The question was at which pressure the minimum direct gap of ZnSe (wurtzite) reached 1.47 eV, within 0.01 eV. We answered it with PBE calculations in PySCF 2.15.1. Before these calculations, the structures were relaxed with PBEsol. The answer had to come from runs at 0, 0.5, 1 and 2 GPa. Those were the only settings allowed.

A first run at 0 GPa came out at 1.36 eV. The first run sat at the edge of the available settings, and its value came out too low. That left one side to search. 1 GPa came next and gave 1.42 eV. A linear estimate put the target at about 1.83 GPa. The next run used 2 GPa, the nearest setting. Result: 1.48 eV. The target was 1.47 eV, and this result fell within the tolerance. The search ended.